Calculations with SevenNet-l3i5 in SevenNet were used to find the strain along [001] under uniaxial stress at which MgCdSn2Se4 (Cmmm) has a volume per atom of 25.038 Å³, within 0.010 Å³. No runs can be made at settings other than -1.6, -0.8, 0, +0.8 and +1.6 %.

First, a run at 0 % was made, giving 24.965 Å³. The run so far gave a value that is too low, and stretching a crystal usually gives it more volume. This points towards +0.8 %, which was run next and gave 25.031 Å³. With this result the target of 25.038 Å³ is reached within the tolerance, and the search was ended after two runs.